Using PET-OMat-S in UPET 0.3.1, we search for the pressure at which the volume per atom of In7Ni4Cu3 (P3m1) equals 16.81 Å³ within 0.20 Å³. Keep in mind that runs exist for 0, 5, 10 and 20 GPa only.

The first run, at 0 GPa, gives 20.11 Å³. We move to 10 GPa, since the value so far is too high and pressure lowers the volume per atom. This run gives 16.71 Å³. This lies within the tolerance of the target, so no further runs are needed. For exactly 16.81 Å³, interpolating between the runs gives a setting of about 9.71 GPa.